# SiGe (Pmma) and its maximum zone-centre phonon frequency without LO shift: a scan of strain along [001] under uniaxial stress

The maximum zone-centre phonon frequency without LO shift of SiGe (Pmma) is calculated at several values of strain along [001] under uniaxial stress with GFN1-xTB in tblite, until it reaches 430.1 cm⁻¹ to within 1.0 cm⁻¹. Runs can be carried out at 0, +1.2, +2.4 and +3.6 %, and nowhere in between.

The search begins at 0 %, which gives 433.0 cm⁻¹.

A value above the target from the first run, taken at an end of the range, leaves only one direction open. Next in that direction is +1.2 %, with a result of 428.2 cm⁻¹.

The search stops here with no setting inside the tolerance. Between the neighbouring settings 0 % and +1.2 % the result passes 430.1 cm⁻¹, and a straight line through the two results reaches it at roughly +0.7 %. The closest actual result is that of +1.2 %, 428.2 cm⁻¹.